### Setting the band gap of AlHO2 (Cmc2_1) by varying the number of layers

The task is to find the number of layers at which AlHO2 (Cmc2_1) has a band gap of 4.093 eV, to within 0.010 eV. Each run uses rev-vdW-DF2 in VASP. Runs can only be done at 1, 2, 3 and 5 layers. Nothing in between is available.

The first run, at 1 layer, gives 3.927 eV. Run 1 was at an end of the available range. The value was too low. The search continues on the one remaining side. Setting 2 layers gives 4.093 eV. This lies within the tolerance, and the search ends.